Using PBEsol in GPAW 26.7.0, we calculate the formation energy of 12 crystals that contain hafnium one by one until we find a value within 0.10 eV/atom of -3.36 eV/atom. The candidates and their known mean atomic mass are listed below.

```
candidate   structure  mean atomic mass (u)
HfTi2N3         P-3m1                  52.7
Hf6TaNbC8        C2/m                  90.1
HfTi2TaSi4         Pm                  70.9
Zr3HfS8         I-42m                  59.1
HfTiV2Mo8        Pmm2                  91.3
ScHf2C3         P-3m1                  73.0
HfGeO4           Amm2                  52.5
SrCaHfTiO6        I-4                  45.0
Ba2HfTe4       I4/mmm                 137.7
Hf8Si7Ge         C2/m                 106.1
Hf2TiNbO8          P2                  52.1
HfTi2MoSi4         Pm                  60.3
```

We rely on a trend seen earlier for crystals that contain hafnium: where the mean atomic mass is higher, the formation energy is mostly higher as well. This helps decide which candidate comes next. Starting with Hf2TiNbO8, we obtain -3.15 eV/atom. Too high. We move to a crystal with a lower mean atomic mass, namely SrCaHfTiO6 (45.0 u), which gives -3.29 eV/atom. That meets the requirement, and this crystal is the one the search was after. The search took two runs.